## Screening crystals that contain indium for a target minimum direct gap

The question is which of 11 crystals that contain indium has a minimum direct gap of 0.59 eV, within 0.10 eV. The minimum direct gap is calculated for one candidate at a time with vdW-DF in SIESTA 5.4.2. Before these calculations, all structures were relaxed with PBEsol. The table below lists the mean atomic mass, already known, for each candidate.

```
candidate     structure  mean atomic mass (u)
ScAlGaInO6           R3                    35
ScInN2             P3m1                    47
Al2Ga3InP6           R3                    47
NaInSe2            R-3m                    74
Al3InO6              R3                    29
InAlN2             P3m1                    42
Sc2Al2GaInN6         C2                    34
AlGaIn2As4           Cm                    78
VInO4            I4_1/a                    38
GaInN2             P3m1                    53
InGaZnO4            R3m                    45
```

The choice draws on earlier results for crystals that contain indium: those with a higher mean atomic mass mostly show a smaller minimum direct gap.

1. The first candidate is ScAlGaInO6, with a minimum direct gap of 3.32 eV.
2. Since the result is above the target, the next candidate has a higher mean atomic mass. The choice is AlGaIn2As4 (78 u), which gives 0.38 eV.
3. Linear estimation from the last two results suggests a mean atomic mass of about 75 u. With 74 u, NaInSe2 is the nearest candidate left. It yields 1.50 eV.

Based on the results so far and the selection rule, the crystal sought should have a mean atomic mass between 74 u and 78 u. None of the candidates not yet tried lies there, so the search closes after three runs without a match. The closest computed value belonged to AlGaIn2As4: 0.38 eV.